Of 10 crystals of four elements, one is sought whose band gap comes to 0.40 eV, within 0.10 eV. Each candidate is calculated in turn with r2SCAN+rVV10 in VASP. Before these calculations, the structures had been relaxed with PBE.

The table lists the known mean atomic mass of every candidate.

```
candidate	mean atomic mass (u)
KLaTi2O6 (P4/mmm)	37
Hf2TiCrN4 (P2/m)	64
Ca2InAuO4 (P4/mmm)	57
InBSbP (Pmm2)	70
Ni3IrSi2Ge2 (Pm)	71
BaSrTi2O6 (Pm)	42
Li2TaNbO6 (P4/mmm)	38
Cu3Ag3Au2Sn4 (P2/m)	115
Sr2ZrTiO6 (I4/m)	41
Co2WMoO8 (P2)	44
```

The search is guided by a trend seen in earlier results for crystals of four elements: where the mean atomic mass is higher, the band gap is mostly smaller.

1. The first candidate is Cu3Ag3Au2Sn4, with a band gap of 0.00 eV.
2. Since the value lies below the target, Ni3IrSi2Ge2 is chosen next for its lower mean atomic mass of 71 u. It yields 0.00 eV.
3. The result is too low. A crystal with a lower mean atomic mass follows, Hf2TiCrN4 at 64 u, and gives 0.00 eV.
4. Too low, so the search moves to a lower mean atomic mass. The choice is Ca2InAuO4, with 57 u, which gives 0.00 eV.
5. This is too low, so the next candidate has a lower mean atomic mass: Co2WMoO8, at 44 u. It gives 0.73 eV.

The search ends without a match. From the results so far and the rule that guided the search, the wanted crystal should have a mean atomic mass between 44 u and 57 u, yet no untried candidate falls in that range. The closest result was 0.73 eV, for Co2WMoO8.